Our task is to find the pressure for which the mean nearest-neighbour distance of NaHf2BiO6 (P4/mmm) comes to 2.17 Å, allowing a deviation of 0.01 Å. The calculations are done with r2SCAN in VASP. The available settings are 0, 5, 10 and 20 GPa. Any answer therefore has to be one of these values.

The first run, at 0 GPa, gives 2.19 Å. The result so far is too high. Since pressure usually brings the atoms closer together, the next setting should lie on the side that corrects this, so we ran 10 GPa, which gave 2.15 Å. A straight line through the last two runs reaches the target at about 5.0 GPa. The nearest available setting is 5 GPa, which gives 2.17 Å. This result meets the target within the tolerance, so we stopped the search at this point.